I wanted to know at which biaxial strain in the (0001) plane the minimum direct gap of LuAlO3 (R3m) would come to 3.669 eV, within 0.009 eV. This was worked out with PBE calculations in VASP. Runs were possible only at the settings -3, -2, -1 and 0 %, so the calculations were limited to these values.

I started at -1 %, which gave 3.719 eV. The value was above the target. Since one run could not show the direction, a second run was made at 0 %, which gave 3.663 eV. This result was close enough to the target of 3.669 eV, and the search was stopped after two runs. Interpolating between the runs, exactly 3.669 eV would have been reached at about -0.11 %.